**Which of the crystals of space group R-3m that contain selenium has the effective hole mass I was after**

I wanted to find, among 8 crystals of space group R-3m that contain selenium, one with an effective hole mass of 0.285 mₑ give or take 0.020 mₑ. Each candidate was calculated in turn with r2SCAN+D3(BJ) in VASP. I collected the band gap of the candidates from earlier calculations in this table:

| candidate | band gap (eV) |
|---|---|
| P2Te2Se | 0.3 |
| Bi2Se3 | 0.6 |
| LiSbSe2 | 0.8 |
| La2SeCl2F2 | 3.1 |
| Sb2TeSe2 | 0.5 |
| Bi2TeSe2 | 1.0 |
| InBi3Se6 | 0.8 |
| Bi2Te2Se | 0.5 |

Among crystals of space group R-3m that contain selenium, a larger band gap has mostly gone with a larger effective hole mass in earlier results. I relied on that when picking candidates. I began with Sb2TeSe2. Its effective hole mass comes out at 0.245 mₑ. The value is too low, so Bi2Se3 is tried next for its larger band gap of 0.6 eV. It gives 0.282 mₑ. So this crystal is the answer, after two runs.